**Search for a target electron affinity among films with (11-20) faces**

The aim is to find which of 9 films with (11-20) faces has an electron affinity of 4.873 eV, within 0.100 eV. The electron affinity is calculated for one candidate at a time with r2SCAN+rVV10 in VASP 6.6.1. The calculations used crystal structures relaxed with PBEsol.

Earlier calculations provide the band gap for all candidates, as listed below.

| candidate | crystal structure | film | band gap (eV) |
|---|---|---|---|
| Sc2CS(11-20) | P3m1 | 5.6 Å | 1.27 |
| MoSi3C4(11-20) | P3m1 | 6.2 Å | 0.18 |
| MgSnN2(11-20) | R3m | 5.1 Å | 0.36 |
| Al2B3SbN6(11-20) | – | 9 Å, Sb at the surface | 3.41 |
| In2SbP(11-20) | P3m1 | 4.4 Å | 1.80 |
| KCaCO3F(11-20) | – | 8 Å, O at the surface | 4.56 |
| Al2CO(11-20) | P-6m2 | 6.9 Å | 2.65 |
| BaHfN2(11-20) | R3m | 9.1 Å | 0.61 |
| Si2GeSn(11-20) | R3m | 8.2 Å, H-capped | 1.40 |

For films with (11-20) faces, earlier results indicate that the electron affinity is mostly smaller when the band gap is larger. This rule guided the next choice.

KCaCO3F(11-20) is calculated first. Its electron affinity is 1.515 eV. The result is too low, so a crystal with a smaller band gap is chosen next: MgSnN2(11-20), with 0.36 eV. It gives 4.776 eV. With this result the search is complete: this crystal is the one required.